**WSi2 (I4/mmm): reaching a target volume per atom by varying the biaxial strain in the (110) plane**

For WSi2 (I4/mmm), we look for the biaxial strain in the (110) plane that brings the volume per atom to 13.25 Å³, allowing a tolerance of 0.02 Å³. Each run is an HSE12s+SOC calculation in the unnamed code. Only the following settings can be computed: -0.5, 0, +0.5 and +1 %.

At −0.5 %, the first calculation yields 13.18 Å³. We know that stretching a crystal usually gives it more volume. With the current value too low, this points to +0.5 % as the next setting, and the run there gives 13.39 Å³. If we draw a straight line through the last two results, it meets the target near −0.17 %. We therefore run at 0 %, the closest available setting, and obtain 13.29 Å³. Between −0.5 % and 0 % there is no further setting to try, and the target of 13.25 Å³ sits between their results without either one being close enough. We therefore report 0 %, whose result of 13.29 Å³ is the closer one. If the value changed linearly between the two, the target would be reached at about −0.18 %.